The aim is to find the biaxial strain in the (0001) plane at which the minimum direct gap of Si5Ge (P3m1) reaches 1.96 eV, within 0.03 eV. This is determined by calculations with HSE06@PBE in GPAW 26.7.0. The geometries used here had been relaxed with PBEsol. Runs can be performed at 0, +0.75, +1.5 and +2.25 %, and at no other setting.

Starting at 0 %, the calculation returns 2.13 eV. The first run used the extreme setting at one end of the available range, and its value was already too high. Only settings on one side of it could therefore bring the value down, and the next run used +0.75 %, which gave 1.95 eV. This meets the target within the tolerance. In total, two runs were needed.